## Biaxial strain in the (001) plane required for a target in-plane stress of ZnHg3TeSe2S (Pm)

The biaxial strain in the (001) plane is sought at which ZnHg3TeSe2S (Pm) has an in-plane stress of 1.254 GPa within 0.200 GPa. Each run is a PBEsol calculation in Quantum ESPRESSO 7.5. Calculations are available only at -2, -1, +1 and +2 %.

Starting at -1 % gives -0.771 GPa. With the value too low and given that more stretching needs more tensile stress, the next run uses +2 %. It gives 1.543 GPa. The results at -1 % and +2 % bracket the target. A run at +1 %, between them, gives 0.780 GPa. The search ends without a match. Settings +1 % and +2 % are neighbours whose results bracket 1.254 GPa, yet both fall outside the tolerance. Closest is +2 %, at 1.543 GPa, and a straight line between the two results meets the target near +1.6 %.